## Dependence of the mean nearest-neighbour distance of Pd2Ge (P-62m) on biaxial strain in the (0001) plane

This section determines the biaxial strain in the (0001) plane for which the mean nearest-neighbour distance of Pd2Ge (P-62m) is 2.533 Å within 0.002 Å. All runs use PET-OMAD-S in UPET. Runs are available at -1.5, 0, +1.5 and +3 % and at no intermediate or further settings.

At 0 %, the first calculation gives 2.522 Å.

So far the result is too low. From physics, stretching a crystal usually moves its atoms apart. Accordingly, +1.5 % was run next, and it gave 2.534 Å.

This is sufficiently close to the target of 2.533 Å, so the search ends after two runs.

The interpolated setting that gives exactly 2.533 Å is about +1.38 %.